We searched for the shear strain between [001] and [010] that gave HfTiTa2Si8 (P2) a mean nearest-neighbour distance of 2.5523 Å, within 0.0010 Å. The calculations used r2SCAN in VASP 6.6.1. The available settings were 0, +2.25, +4.5 and +6.75 %. No others could be used.

The first run was at 0 %. It gave 2.5551 Å. The first run had used the setting at one end of the range. Its result was too high. Only settings on one side were left. The next was +4.5 %. It gave 2.5411 Å. One result at 0 % was on one side and one at +4.5 % on the other. We ran at +2.25 %, between them, and got 2.5484 Å. 0 % and +2.25 % were neighbouring settings. The target of 2.5523 Å lay between their results. Neither result was within the tolerance. The closer one was 0 %, at 2.5551 Å. A straight line between the two results reached the target at about +0.9 %.